Using MACE 0.3.16 with MACE-MPA-0, candidates from 13 crystals that contain niobium are calculated one by one until the maximum zone-centre phonon frequency without LO shift matches 554 cm⁻¹ within 20 cm⁻¹. Earlier calculations give the mean nearest-neighbour distance of each candidate, listed in the table below.

| candidate | structure | mean nearest-neighbour distance (Å) |
|---|---|---|
| Ta2NbV2CrC4 | Pm | 2.07 |
| Nb2Hg2O7 | Fd-3m | 2.09 |
| Hf3NbO8 | Pmm2 | 2.04 |
| Li2Nb2CdO7 | I4/mmm | 2.06 |
| Ca2HfNbO6 | P4/mmm | 2.19 |
| LiZrNbCu | Pmm2 | 2.68 |
| ZrNb2CN2 | I4/mmm | 2.23 |
| Ta2Nb2CN3 | C2/m | 2.19 |
| TaNbP2 | Imm2 | 2.52 |
| TiNbMo2 | Heusler | 2.78 |
| TaNbO4 | P-42_1m | 2.01 |
| HfNbO4 | P2_1 | 2.08 |
| Sr2LaNbO6 | P4/mmm | 2.28 |

To pick the next candidate, we use a trend seen in earlier results for crystals that contain niobium: a larger mean nearest-neighbour distance mostly comes with a lower maximum zone-centre phonon frequency without LO shift.

1. The search begins with Li2Nb2CdO7, whose maximum zone-centre phonon frequency without LO shift is 746 cm⁻¹.
2. The result is too high, so the search moves to a larger mean nearest-neighbour distance. For ZrNb2CN2, with 2.23 Å, the value is 543 cm⁻¹.

Since the result lies within the tolerance, the search is over and this crystal is the one sought.